The question was which biaxial strain in the (100) plane gave SnO2 (rutile) a density of 6.699 g/cm³, within 0.006 g/cm³. It was answered with calculations using PBEsol in VASP 6.6.1. The workflow allowed runs at 0, +1, +2 and +3 % and at no other settings.

Starting at 0 %, the calculated value was 6.830 g/cm³. The run left the value too high. As stretching a crystal usually lowers its density, the setting was moved to +2 %, and the result was 6.742 g/cm³. The last two runs, joined by a straight line, pointed to about +3.0 %. At +3 %, the closest available setting, the result was 6.700 g/cm³. With the result within the tolerance around the target of 6.699 g/cm³, the search was complete after three runs.